This search looks among 9 films with (001) faces that contain selenium for one whose electron affinity equals 4.6 eV, within 0.1 eV. Candidates are calculated one after the other with PBEsol in GPAW.

Previous calculations have determined the mean nearest-neighbour distance of each candidate. These values are collected in the table below.

| candidate | crystal structure | film | mean nearest-neighbour distance (Å) |
|---|---|---|---|
| Ge3Sn3Se4O8(001) | – | 8 Å, Se at the surface | 2.027 |
| RbHgSe(001) | – | 7 Å, Rb at the surface | 2.942 |
| TaAlSeO3(001) | – | 10 Å, Se at the surface | 1.980 |
| KVSe2(001) | C2/c | 5.2 Å | 2.531 |
| Zr3Se2O4(001) | – | 8 Å, Se at the surface | 2.167 |
| OsSe2(001) | – | 9 Å, Se at the surface | 2.391 |
| PdPtSe2S2(001) | P2_1/c | 11.2 Å | 2.280 |
| SnSe(001) | rock salt | 14.9 Å | 2.839 |
| Os3Te2Se4(001) | – | 9 Å, Te at the surface | 2.419 |

Among films with (001) faces that contain selenium, a larger mean nearest-neighbour distance has mostly gone with a smaller electron affinity in earlier results. This trend guides the choice of candidates.

Starting with Os3Te2Se4(001), the calculated electron affinity is 4.4 eV.

The result is below the target. The search therefore moves to a crystal with a smaller mean nearest-neighbour distance, OsSe2(001) (2.391 Å), which gives 4.6 eV.

This value matches 4.6 eV within the tolerance, so this crystal is the one that was looked for.